The question is which of 14 crystals that contain titanium reaches a mean nearest-neighbour distance of 2.0651 Å to within 0.0300 Å. Candidates are calculated one after another with PW91 in SIESTA.

Already available for all candidates is the mean atomic mass, tabulated below.

| candidate | structure | mean atomic mass (u) |
|---|---|---|
| Hf4Ti2CN5 | P-3m1 | 74 |
| La2Ti2O7 | Fd-3m | 44 |
| ZrTiSi2 | Pmn2_1 | 49 |
| Sr2TiNbSe6 | P4/mmm | 79 |
| SrCaTi2O6 | Fm-3m | 32 |
| HfTiNb2Si8 | Amm2 | 53 |
| Ba2HfTiO6 | P4/mmm | 60 |
| TiCoSi2Ge2 | R3m | 51 |
| CaTiO3 | cubic perovskite | 27 |
| Ti3SiO8 | C222 | 25 |
| HfTiCN | P3m1 | 63 |
| HfTi3Si4 | Pmn2_1 | 54 |
| Ti3Ni3Si2Ge | P-6 | 50 |
| TiCu | P4/mmm | 56 |

Earlier results for crystals that contain titanium show that those with a higher mean atomic mass mostly have a larger mean nearest-neighbour distance. This guides the choice of candidates. The first candidate is Sr2TiNbSe6, and its mean nearest-neighbour distance comes out at 2.7264 Å. Too high. Moving to a lower mean atomic mass, the search takes La2Ti2O7, whose mean atomic mass is 44 u, and obtains 2.0789 Å. The crystal sought has thus been found, and the search is complete.